Among 8 crystals that contain magnesium, a crystal with a band gap of 2.06 eV (tolerance 0.10 eV) is sought. Each candidate is calculated separately with r2SCAN in GPAW. Atomic positions and cell parameters were taken from a preceding PBEsol relaxation.

Known values of mean atomic mass for all candidates:

```
candidate  structure  mean atomic mass (u)
MgCO3           R-3c                    17
Mg6Te4SeS       C2/m                    64
Mg3CdO4         Amm2                    31
MgZnCdO3        P3m1                    42
MgCd3SeS3       P3m1                    67
MgSnN2          R-3m                    43
MgS           P6_3mc                    28
Mg4TeSeS2       P3m1                    46
```

Selection rule, valid for crystals that contain magnesium: a higher mean atomic mass mostly indicates a smaller band gap, according to earlier results.

1. The search begins with MgCd3SeS3, which gives 1.57 eV.
2. To raise the result, Mg6Te4SeS is chosen, whose mean atomic mass is lower (64 u). Its value is 1.01 eV.
3. Contrary to the guiding assumption, Mg6Te4SeS gives a value further from the target. Mean atomic mass alone does not account for the result. Further candidates are calculated. Since the value falls short of the target, the search moves to a lower mean atomic mass. Mg4TeSeS2, at 46 u, gives 2.06 eV.

This crystal is the one sought, and the search ends.